Share of Se replaced by S as a control on the lattice parameter c of SbSeI (Pnma)

We sought the share of Se replaced by S at which the lattice parameter c of SbSeI (Pnma) reached 10.3288 Å to within 0.0100 Å, using PBE+D3(BJ) calculations in VASP. Only the settings 0, 25, 50, 75 and 100 % were accessible to the calculations.

Starting at 100 %, we obtained 10.1038 Å. Because the first run, at an extreme setting, already gave a value that was too low, the search could only move in one direction. 75 % came next and gave 10.1802 Å. A linear estimate from the last two runs put the target near 26 %, so we ran at 25 %, the closest setting available. It gave 10.3238 Å. It was within the tolerance, so the search stopped there.